# Finding the biaxial strain in the (001) plane that gives CsMgF3 (cubic perovskite) the wanted band gap

Question: which biaxial strain in the (001) plane brings the band gap of CsMgF3 (cubic perovskite) to 6.643 eV, within 0.010 eV? We use PBEsol calculations in VASP 6.6.1 to find out. You can run the calculation at 0, +0.8, +1.6 and +2.4 %, but at no other setting.

The search starts at 0 %, with a result of 6.879 eV. The first run used the setting at one end of the range, and its value is too high. Only settings on one side are left. The next run uses +0.8 %. It gives 6.801 eV. A linear estimate from the last two runs gives about +2.42 %. The nearest setting available is +2.4 %. There we get 6.645 eV. This is close enough to 6.643 eV. We stop after three runs.